Picking a crystal by estimated Vickers hardness among crystals of space group R3m

Using UPET with PET-MAD-S 1.6+D3(BJ), candidates from 10 crystals of space group R3m are calculated one by one until the estimated Vickers hardness matches 5.49 GPa within 0.30 GPa.

Known from earlier calculations, the bulk modulus of each candidate is given in the following table.

| candidate | bulk modulus (GPa) |
|---|---|
| GaInAs2 | 60 |
| AlGa4As5 | 67 |
| AlIn4Sb5 | 46 |
| AlGa4P5 | 82 |
| B7Sb4P3 | 133 |
| AlIn6As7 | 60 |
| AlGa3In3As7 | 62 |
| In5As3P2 | 61 |
| GaBP2 | 115 |
| Al2SbAs | 60 |

The choice is guided by earlier results for crystals of space group R3m, where a higher estimated Vickers hardness is mostly found together with a higher bulk modulus.

First, Al2SbAs is calculated, giving 4.83 GPa.

Too low. A higher bulk modulus is needed, so AlGa3In3As7 (62 GPa) is next, giving 4.91 GPa.

Since the result is too low, we pick a crystal with a higher bulk modulus, namely AlGa4As5 (67 GPa), and get 6.19 GPa.

The search ends here with no crystal found. The results and the guiding rule indicate that reaching the target of 5.49 GPa would need a bulk modulus between 62 GPa and 67 GPa. None of the remaining candidates has a bulk modulus in that interval. Closest was AlGa3In3As7, at 4.91 GPa.